The in-plane stress of MnCdO2 (R-3m) as a function of biaxial strain in the (0001) plane

The aim here is to find the biaxial strain in the (0001) plane that gives MnCdO2 (R-3m) an in-plane stress of 2.307 GPa, within 0.500 GPa. I ran the calculations with PBE in VASP 6.6.1. The settings are limited to -2.4, -1.2, +1.2 and +2.4 %, so any run has to use one of them.

My first run was at +2.4 %. It gave 4.755 GPa. The value so far is too high. Since more stretching needs more tensile stress, I moved to −1.2 %, which gave −2.530 GPa. Drawing a straight line through the last two results, I expected the target near +1.2 %. The closest setting I could use was +1.2 %, which gave 2.420 GPa. Since this lies within the tolerance, no further runs were needed. The search took three runs in total.